### Search among crystals of four elements for a set volume per atom

This memo tracks a search over 12 crystals of four elements. Target volume per atom: 10.309 Å³, within 0.600 Å³. Runs use PBEsol in Quantum ESPRESSO, one crystal at a time.

The table lists the known mean atomic mass of each candidate.

```
candidate   structure  mean atomic mass (u)
NbW2MoC4         Pmm2                  75.6
AlInBAs3         Imm2                  62.9
AlTlAsP           R3m                  84.3
Sr3Ti2SnO9     P4/mmm                  41.4
GaCd2AgO4       I-42m                  58.3
ZnBeHgTe3        P3m1                 109.6
Na6SbAsO8         P23                  28.9
Ga2SbAs2P          Cm                  73.7
WMoGeC           P3m1                  91.1
YScAl2O6           R3                  28.4
MnAl4Co2Ni     P4/mmm                  42.4
AlGa2BN4        P-42m                  29.2
```

Earlier results on crystals of four elements are used here. In that group, the volume per atom is mostly larger where the mean atomic mass is higher.

1. Run 1 is Ga2SbAs2P. The volume per atom comes out at 23.721 Å³.
2. The result is above target. We move to a lower mean atomic mass and pick YScAl2O6 (28.4 u). Result: 9.908 Å³.

This is the crystal that was looked for. The search ends after two runs.